To find a crystal with a volume per atom of 15.66 Å³, within 0.70 Å³, among 14 crystals that contain germanium, the candidates are calculated successively with SevenNet-0+D3(BJ) in SevenNet 0.13.0. The mean atomic mass of each candidate, already known, is listed in the following table.

```
candidate           mean atomic mass (u)
Si3GeO8 (C2/m)                      23.7
GeSiC2 (P-4m2)                      31.2
Si2GeN4 (Pm)                        26.4
Ge2H2O3 (R-3)                       27.9
Ga4GeSb2Te (Fmm2)                   90.3
Ru4SiGe3 (R3)                       81.3
Si2GeO6 (C2)                        25.0
ScInSiGeO7 (P1)                     33.9
ZrSi2GeO8 (Cmm2)                    29.0
CdGeBr6 (R3)                        83.1
MgGeAs2 (I-42d)                     61.7
Ca12Si3GeO4 (Pmm2)                  35.1
In4SiGe3O14 (R-3m)                  42.2
SrCa2Ga3Ge3H3 (R3)                  49.8
```

For crystals that contain germanium, earlier results suggest that a higher mean atomic mass usually accompanies a larger volume per atom, and the candidates are chosen with this in mind.

Si3GeO8 (C2/m) is calculated first and gives 8.29 Å³. The result lies below the target. A candidate with a higher mean atomic mass is therefore selected, namely In4SiGe3O14, at 42.2 u, and its calculation yields 10.51 Å³. A straight line through the preceding two results meets the target at a mean atomic mass of approximately 85.1 u. The candidate closest to this is CdGeBr6, with 83.1 u, and it yields 30.67 Å³. The last two results, joined by a straight line, point to a mean atomic mass of about 52.6 u. This is best matched among the remaining candidates by SrCa2Ga3Ge3H3 (49.8 u), for which the value is 17.52 Å³. The search concluded without a result after four runs. Taken together with the guiding criterion, the computed values indicate a mean atomic mass between 42.2 u and 49.8 u for the sought crystal, but no untried candidate lies within that range. Of the crystals studied, SrCa2Ga3Ge3H3 came nearest, with 17.52 Å³.